We sought the crystal among 14 crystals of space group P6_3/mmc whose mean nearest-neighbour distance is 2.516 Å, within 0.030 Å. The mean nearest-neighbour distance was calculated for one candidate at a time with PBE in CP2K. The following table lists the mean atomic mass, which is known for every candidate.

| candidate | mean atomic mass (u) |
|---|---|
| BaZrSe3 | 93.09 |
| LiNbBr3 | 67.91 |
| Nb2AlC | 56.20 |
| InSn2N | 91.56 |
| AgSiB | 48.92 |
| InSi2N | 46.25 |
| InGe2N | 68.52 |
| Ti2InC | 55.64 |
| Ti3In | 64.61 |
| Ni3Pd | 70.62 |
| AgCl | 71.66 |
| LuYO3 | 62.37 |
| LuAl3C3 | 41.71 |
| PdSb | 114.09 |

The search is guided by a trend seen in earlier results for crystals of space group P6_3/mmc. In these, a higher mean atomic mass is mostly accompanied by a larger mean nearest-neighbour distance.

Ti2InC was calculated first and gave a mean nearest-neighbour distance of 2.356 Å. To raise the result, the next candidate needed a higher mean atomic mass. InGe2N, with 68.52 u, gave 2.484 Å. Drawing a straight line through the last two results gives a mean atomic mass of about 71.74 u for the target. We chose AgCl, at 71.66 u, and obtained 2.638 Å. The last result exceeded the target. We therefore moved to a lower mean atomic mass and calculated Ni3Pd (70.62 u), obtaining 2.531 Å. It is therefore the crystal that was looked for. The search required four runs.